**Screening crystals that contain sodium for a target value of the band gap**

Using PBE in VASP 6.6.1, the band gap is calculated for one candidate after another, in order to find which of 13 crystals that contain sodium reaches 0.646 eV within 0.100 eV.

The table below lists the formation energy of each candidate, as obtained in earlier calculations.

```
candidate              formation energy (eV/atom)
Na2TaNbSe6 (R3)                             −0.72
NaAsSeS (R3m)                               −0.52
Na2InCuP2 (P-4m2)                           −0.27
Na2AgAs (Cmcm)                              −0.39
Na2LiGa3Se3S3 (P31c)                        −0.76
Na2Li2B2O5 (P1)                             −2.18
NaSc2AgTe3Se (P4/mmm)                       −0.89
NaLaZr2O6 (Pmm2)                            −3.18
Na2LaLuO4 (I-4m2)                           −2.77
NaLi2Ga3Se3S3 (P31m)                        −0.77
Ba2NaTa3O10 (P4/mmm)                        −2.83
Na2HfCoO4 (C2/m)                            −2.12
Na2In3Sn2Pb (Pmmm)                          −0.10
```

Among crystals that contain sodium, the band gap has in earlier results mostly fallen as the formation energy rises, and the search is guided accordingly.

The first candidate is Na2LaLuO4, whose band gap comes out as 3.487 eV.

The result lies above the target. The next choice is therefore Na2TaNbSe6, whose formation energy of −0.72 eV/atom is higher. Its result is 0.653 eV.

This crystal therefore satisfies the condition, and the search ends after two runs.